## Al7Ga2As6P3 (Cm): mean nearest-neighbour distance controlled by strain along [100] under uniaxial stress

This entry determines the strain along [100] under uniaxial stress at which the mean nearest-neighbour distance of Al7Ga2As6P3 (Cm) reaches 2.3832 Å, within 0.0010 Å, using PBEsol calculations in VASP 6.6.1. Calculations are available only at the following settings: -4.5, -3, -1.5 and 0 %.

A first calculation at 0 % returns 2.4080 Å.

Given that stretching a crystal usually moves its atoms apart, and that the present result is too high, the search continues with -1.5 %. The value there is 2.3996 Å.

On a straight line through the previous two results the target falls at about -4.4 %. Running at -4.5 %, the nearest setting, gives 2.3836 Å.

That result meets the target of 2.3832 Å within the tolerance, so no further runs are needed.

The runs described above are listed below in the order in which they were made.

\begin{tabular}{lr}
\hline
strain (\%) & mean nearest-neighbour distance (Å) \\
\hline
0 & 2.4080 \\
-1.5 & 2.3996 \\
-4.5 & 2.3836 \\
\hline
\end{tabular}